We have 12 crystals that contain rubidium. We look for one with a band gap of 0.865 eV, within 0.100 eV. Each candidate is calculated separately with r2SCAN, using the unnamed code.

The table lists the formation energy for each candidate. These values come from earlier calculations.

```json
[
  {"candidate": "RbSrCO3F", "structure": "P-6m2", "formation energy (eV/atom)": -2.6237},
  {"candidate": "Rb2TaNbO6", "structure": "P4/mmm", "formation energy (eV/atom)": -2.7544},
  {"candidate": "RbLuTi2O6", "structure": "Amm2", "formation energy (eV/atom)": -3.1952},
  {"candidate": "Rb2KTa3O9", "structure": "P3m1", "formation energy (eV/atom)": -2.8621},
  {"candidate": "CsRb3H4", "structure": "Pm-3m", "formation energy (eV/atom)": -0.2513},
  {"candidate": "RbNaSe", "structure": "half-Heusler", "formation energy (eV/atom)": -1.1508},
  {"candidate": "RbSrAu10", "structure": "P6/mmm", "formation energy (eV/atom)": -0.3433},
  {"candidate": "RbFeBr4", "structure": "P4/mmm", "formation energy (eV/atom)": -1.1589},
  {"candidate": "RbCa2AsSe", "structure": "I-4m2", "formation energy (eV/atom)": -1.2452},
  {"candidate": "RbKBa6", "structure": "P-6m2", "formation energy (eV/atom)": 0.1253},
  {"candidate": "Rb2Sn2O3", "structure": "R-3m", "formation energy (eV/atom)": -1.5765},
  {"candidate": "RbMgBi", "structure": "P4/nmm", "formation energy (eV/atom)": -0.6193}
]
```

Among crystals that contain rubidium, a higher formation energy mostly goes with a smaller band gap. This is known from earlier results, and it guides our choice.

First we calculate RbSrCO3F. This gives 4.770 eV. This is too high. So we pick a crystal with a higher formation energy: RbKBa6, with 0.1253 eV/atom. It gives 0.000 eV. A linear estimate from the last two results gives a formation energy of about -0.3732 eV/atom. Among the crystals left, RbSrAu10 is nearest, at -0.3433 eV/atom. There we get 0.000 eV. Too low. We move to a lower formation energy and choose RbNaSe (-1.1508 eV/atom). This gives 2.273 eV. By a linear estimate, the target needs a formation energy of about -0.6506 eV/atom. The nearest crystal left is RbMgBi, with -0.6193 eV/atom. Its value is 0.842 eV. This crystal is the one we were looking for.